Crystals of space group P2/m: selection by formation energy

The aim is to find, among 12 crystals of space group P2/m, one with a formation energy of −1.208 eV/atom within 0.080 eV/atom. Candidates are calculated one at a time with PBE in VASP 6.6.1. Earlier calculations give the mean nearest-neighbour distance of each candidate, listed below.

| candidate | mean nearest-neighbour distance (Å) |
|---|---|
| HfTi3O8 | 1.9895 |
| WMo3N4 | 2.1774 |
| W3MoSi8 | 2.6081 |
| BaSrSb4O12 | 2.0929 |
| Zr3Ti3V2C4N4 | 2.1642 |
| NbV2WO8 | 1.9705 |
| NbSnTe2Se2 | 2.7015 |
| HfSi2GeO8 | 1.8438 |
| NaFe2S4 | 2.3691 |
| ScAlCu2O4 | 1.8971 |
| LaSc2AlN4 | 2.2036 |
| FeMo3N4 | 2.1307 |

Within crystals of space group P2/m, earlier data show that crystals with a larger mean nearest-neighbour distance mostly also have a higher formation energy. This is used to direct the search.

The calculation for NbSnTe2Se2, the first candidate, gives a formation energy of −0.392 eV/atom. The value lies above the target. The next candidate has a smaller mean nearest-neighbour distance: NaFe2S4, at 2.3691 Å, which gives −0.530 eV/atom. The result exceeds the target, so the search turns to a smaller mean nearest-neighbour distance. With LaSc2AlN4, whose mean nearest-neighbour distance is 2.2036 Å, the value is −1.252 eV/atom. This crystal fulfils the requirement. No further candidates are examined.